**The net spin moment per atom of films with (001) faces: a screening for a target value**

Among 14 films with (001) faces, the aim is to find one with a net spin moment per atom of 0.543 μB, within 0.050 μB. The net spin moment per atom is calculated with PBEsol in GPAW, one candidate at a time.

Previous calculations have determined the mean nearest-neighbour distance of all candidates. The table gives these results.

```
candidate        crystal structure                     film  mean nearest-neighbour distance (Å)
VO2(001)                  P4_2/mnm                    4.2 Å                               1.8053
V4GaS8(001)                  F-43m                    9.6 Å                               2.2738
Ni3Ru2(001)                      –   9 Å, Ru at the surface                               2.4487
Co2Cu2Ag(001)                 C2/m                    4.3 Å                               2.4340
CoCu2(001)                  I4/mmm                   11.0 Å                               2.4591
Co(001)                        fcc                    8.7 Å                               2.4256
MnAu2(001)                  I4/mmm                   13.0 Å                               2.7475
Ni3Pd2(001)                   Immm                   13.3 Å                               2.4614
MgMn2AlGe2(001)                  –  12 Å, Mg at the surface                               2.5469
NbCrC2(001)                      –   9 Å, Cr at the surface                               2.0428
InFe(001)                        –   7 Å, Fe at the surface                               2.6137
Hf3V2O10(001)                    –    8 Å, V at the surface                               1.9005
NiWO4(001)                    P2/c                    4.9 Å                               1.8035
CoRuSi2(001)                  P2_1                    4.6 Å                               2.3395
```

Earlier results for films with (001) faces show that a larger mean nearest-neighbour distance mostly goes with a larger net spin moment per atom. This trend guides the choice of candidates.

Hf3V2O10(001) is calculated first. The result is 0.133 μB.

The result is below the target. Moving to a larger mean nearest-neighbour distance leads to NbCrC2(001), whose mean nearest-neighbour distance is 2.0428 Å. The calculation gives 0.406 μB.

The target lies above this value. The next crystal should have a larger mean nearest-neighbour distance, and V4GaS8(001), at 2.2738 Å, is chosen. Its result is 0.228 μB.

For V4GaS8(001), the value moved the wrong way. The mean nearest-neighbour distance alone does not determine the result. Further candidates are examined. Since the result is too low, a candidate with a larger mean nearest-neighbour distance is chosen. CoCu2(001) has a mean nearest-neighbour distance of 2.4591 Å and gives 0.534 μB.

With this result the sought crystal is found. The search is complete.